Finding a crystal among crystals that contain zinc that has the wanted band gap

We looked for a crystal with a band gap of 0.7 eV, give or take 0.1 eV, among 11 crystals that contain zinc. Candidates were calculated one by one with LDA in CP2K 2026.2. These calculations start from structures that were relaxed with r2SCAN beforehand. We already have the mean atomic mass for all candidates, as shown here:

```
candidate      structure  mean atomic mass (u)
ZnGeO3               R-3                    37
Mg3Zn3TeS5          P3m1                    46
MgZn7Se2S6          P3m1                    52
ZnAsS               Pnma                    57
Zn6Te5Se            Cmmm                    92
Zn4S3O            P6_3mc                    47
MgZn8CdSe10         P3m1                    72
ZnCu2GeTe2Se2         P1                    85
MgZn4O5             Imm2                    37
MgZn2CdO4             Pm                    41
Mg2ZnO3            P-3m1                    27
```

The choice is guided by earlier results for crystals that contain zinc, where the band gap is mostly smaller when the mean atomic mass is higher.

First up is ZnAsS. Its band gap comes out at 0.0 eV. Too low. We move to a lower mean atomic mass and try Mg3Zn3TeS5 (46 u), which gives 0.3 eV. A straight line through the last two results puts the target at a mean atomic mass of about 31 u. Of the crystals left, Mg2ZnO3 comes nearest (27 u) and gives 3.0 eV. From the last two results, a straight line suggests a mean atomic mass of roughly 43 u. We try MgZn2CdO4 (41 u), the nearest remaining, and get 0.6 eV. That matches the target of 0.7 eV, so the search ends here.